### Step by step: setting the density of ZnS (P6_3mc) with the biaxial strain in the (11-20) plane

Our goal is a density of 4.03 g/cm³ for ZnS (P6_3mc), within 0.01 g/cm³, and the setting we can change is the biaxial strain in the (11-20) plane. We find it by running Stillinger-Weber calculations in LAMMPS 22 Jul 2025. To answer this, we work with a short list of settings: -0.8, 0, +0.8 and +1.6 %. No other settings can be used for the runs.

We begin at 0 %. This first run gives 4.10 g/cm³. At this point the result is too high. Here a basic fact helps us: stretching a crystal usually lowers its density. Following it, we choose +0.8 % for the next run and obtain 4.07 g/cm³.

A linear estimate from the last two runs puts the target at about +1.87 %. The nearest setting we can use is +1.6 %, which gives 4.03 g/cm³. Because this is within the tolerance, the search is finished after three runs.

It helps to see all the runs side by side, so they are summarized below in the order in which they were done.

```json
[
  {"strain (%)": 0, "density (g/cm³)": 4.10},
  {"strain (%)": 0.8, "density (g/cm³)": 4.07},
  {"strain (%)": 1.6, "density (g/cm³)": 4.03}
]
```